Here we're looking for the biaxial strain in the (10-10) plane that gives GePbBiAs (R3m) a density of 8.191 g/cm³, within 0.020 g/cm³. The calculations are done with rev-vdW-DF2 in VASP. Keep in mind that the choices are -1.5, -0.75, 0 and +0.75 %. We can't do a run at any other setting.

The first run, at 0 %, gives 8.065 g/cm³. We know that stretching a crystal usually lowers its density. With the current value too low, the sensible next step is -0.75 %, and that gives 8.148 g/cm³. We're getting closer, but we need to go further. At -1.5 % we get 8.233 g/cm³. The target of 8.191 g/cm³ lies between the results for -1.5 % and -0.75 %, which are neighbouring settings, but neither one is within the tolerance. The closer of the two is -1.5 %, at 8.233 g/cm³. A straight line between the two results would hit the target at about -1.13 %.